Tuning of AlIn4SbP4 (I-4) toward a target density by means of the share of P replaced by As

The question addressed here is which share of P replaced by As yields a density of 5.222 g/cm³ for AlIn4SbP4 (I-4), within 0.030 g/cm³. It is answered by PET-OMAD-S calculations in UPET. Runs can be carried out at 0, 25, 50, 75 and 100 % and at no other settings.

The search is started at 0 %, which yields 4.722 g/cm³. With the first run placed at the extreme setting and its value too low, all remaining candidates lay on one side. Of these, 50 % was calculated next and yielded 5.061 g/cm³. The last two runs define a straight line that meets the target near 74 %. The closest setting that can be used is 75 %, which gives 5.214 g/cm³. This is within the tolerance of the target, 5.222 g/cm³, and the search was ended after three runs.

The calculations discussed in this section are collected below, listed in the order in which they were made.

```
share replaced (%),density (g/cm³)
0,4.722
50,5.061
75,5.214
```